### Determination of the biaxial strain in the (0001) plane giving a set density for LuSi2 (P6/mmm)

The biaxial strain in the (0001) plane is sought at which the density of LuSi2 (P6/mmm) comes to 7.17 g/cm³, within 0.01 g/cm³. The density is calculated with MACE-MPA-0 in MACE. Restriction: the setting is limited to 0, +0.5, +1 and +1.5 %.

The first run is at +1.5 % and gives 7.12 g/cm³.
The value so far is too low. Since stretching a crystal usually lowers its density, the next setting is +0.5 %, on the side this indicates. It gives 7.22 g/cm³.
Estimate (straight line, last two runs): +1.00 %. Available setting closest to it: +1 %, with 7.17 g/cm³.
This is within the tolerance, and the search ends.